# Among crystals of four elements: a crystal with a specified formation energy

One candidate at a time, the formation energy of 12 crystals of four elements is calculated with PBEsol in SIESTA until one comes to −0.8266 eV/atom within 0.1000 eV/atom. Below is the mean nearest-neighbour distance of each candidate, taken from earlier calculations.

| candidate | mean nearest-neighbour distance (Å) |
|---|---|
| In4SbAs2P (Cm) | 2.624 |
| Zn6TeSe4S (P3m1) | 2.445 |
| YScIn2O6 (P-3m1) | 2.136 |
| KNaNb2Se6 (Pmm2) | 2.591 |
| Ga2In2AsP3 (Pm) | 2.446 |
| NiCuPdSb (Pmmm) | 2.667 |
| CsTiCuN2 (P-4m2) | 2.219 |
| VW3Si7Ge (I4mm) | 2.571 |
| ZnGa2GeO6 (I4/m) | 1.903 |
| Ba2LaTaO6 (Pmm2) | 2.137 |
| MnBiS2Cl (C2/m) | 2.554 |
| Ti6AlBSb (P-6) | 2.532 |

For crystals of four elements, earlier data link a larger mean nearest-neighbour distance to a higher formation energy in most cases, and this steers the selection.

Starting with MnBiS2Cl, the calculated formation energy is −0.6928 eV/atom. The last result is too high, so a crystal with a smaller mean nearest-neighbour distance comes next: Ti6AlBSb, at 2.532 Å. It gives −0.4848 eV/atom. Against the rule of thumb, Ti6AlBSb lands further from the target. The mean nearest-neighbour distance alone does not decide the outcome, and the search goes on. As the value is above the target, Ga2In2AsP3 is chosen next for its smaller mean nearest-neighbour distance of 2.446 Å. It yields −0.2394 eV/atom. Ga2In2AsP3 runs against the expected trend and moves away from the target. Other factors besides the mean nearest-neighbour distance play a part. The search continues. As the value is above the target, Zn6TeSe4S is chosen next for its smaller mean nearest-neighbour distance of 2.445 Å. It yields −0.5529 eV/atom. Above target. Next is CsTiCuN2, whose mean nearest-neighbour distance is smaller, at 2.219 Å. It returns −0.8389 eV/atom. That matches the target of −0.8266 eV/atom within the tolerance, so this is the crystal looked for, found after five runs.